# Screening crystals of space group Cm by minimum direct gap

Problem: which of 12 crystals of space group Cm has a minimum direct gap of 0.54 eV, within 0.04 eV? The minimum direct gap is calculated with LDA in GPAW 26.7.0, one candidate at a time. All structures come from an earlier relaxation with rVV10, a different method. The table gives the known mean atomic mass of the candidates:

\begin{tabular}{lr}
\hline
candidate & mean atomic mass (u) \\
\hline
ZnSiSe3 & 66.1 \\
GaB2PN2 & 25.1 \\
PtSn2Se3S3 & 85.1 \\
MoTeS & 85.2 \\
Ge7SnSe8 & 78.7 \\
AlB2PN2 & 17.9 \\
GeSn3O4 & 61.6 \\
Ge7SnTe8 & 103.0 \\
WMoTe4 & 131.7 \\
Ge7SnS8 & 55.2 \\
Ge4NClF4 & 41.6 \\
Ge7SnO8 & 47.2 \\
\hline
\end{tabular}

Guide for the choice: in earlier results for crystals of space group Cm, the minimum direct gap is mostly smaller where the mean atomic mass is higher. Starting with GaB2PN2, the result is 1.48 eV. Since the value is too high, the search moves to a higher mean atomic mass. The choice is Ge7SnSe8 (78.7 u), which gives 0.81 eV. Next comes Ge7SnTe8, whose mean atomic mass of 103.0 u is nearest to 100.3 u, where a straight line through the last two results reaches the target. It gives 0.54 eV. The search therefore ends here, after three runs, with the crystal that reaches 0.54 eV.